For In2SiGeO7 (Cm), the biaxial strain in the (001) plane is adjusted until the calculated in-plane stress lies within 0.3 GPa of 3.1 GPa. All runs use SevenNet-0 in SevenNet. Runs can be performed at -2, -1, +1 and +2 %, and at no other setting.

A first calculation at +1 % returns 1.6 GPa. The setting +2 % is chosen next, since the value so far is too low and more stretching needs more tensile stress. The calculation at +2 % gives 3.2 GPa. With this result the target of 3.1 GPa is reached within the tolerance, and the search stops.